Using MACE at the MACE-MPA-0+D3(BJ) level, we search for the biaxial strain in the (0001) plane at which the strain normal to the plane of Al4Se3S (P3m1) equals -0.9 % within 0.2 %. Runs could be performed exclusively at -3, -1.5, +1.5 and +3 %, and no intermediate settings were considered.

We begin at -3 %, which gives 2.0 %. The current value is too high. As a crystal that is stretched in a plane usually gets thinner across it, the appropriate next setting is +1.5 %, for which the calculation returned -1.0 %. The result agrees with the target of -0.9 % within the tolerance, which concludes the search.